Selecting from crystals that contain lanthanum by density

The aim is to find which of 11 crystals that contain lanthanum has a density of 6.29 g/cm³, to within 0.09 g/cm³. The density is calculated for one candidate at a time with PET-OMat-S in UPET.

For each candidate, the mean atomic mass is known in advance:

| candidate | structure | mean atomic mass (u) |
|---|---|---|
| LaGa3Te4 | I422 | 107.3 |
| La2FeCoSi2 | P-4m2 | 74.8 |
| Ca3LaPb8 | P-4m2 | 159.7 |
| LiLa2NiSb4 | P-4m2 | 103.8 |
| Ca3La3Sn2 | Pmmm | 96.8 |
| LaMn2Ge2 | I4/mmm | 78.8 |
| LaHS | P4/nmm | 57.3 |
| LaEuTi2O6 | P4/mmm | 48.3 |
| La2CuIrSb4 | P-4m2 | 127.6 |
| La2CdSn | Amm2 | 127.2 |
| LaCrO3 | R-3c | 47.8 |

The choice is guided by earlier results for crystals that contain lanthanum: in these, the density is mostly higher where the mean atomic mass is higher.

The first calculation, for Ca3LaPb8, gives a density of 7.65 g/cm³. The result exceeds the target, so a crystal with a lower mean atomic mass is needed. LaGa3Te4, with 107.3 u, gives 6.30 g/cm³. This is the crystal being sought, so the search ends here.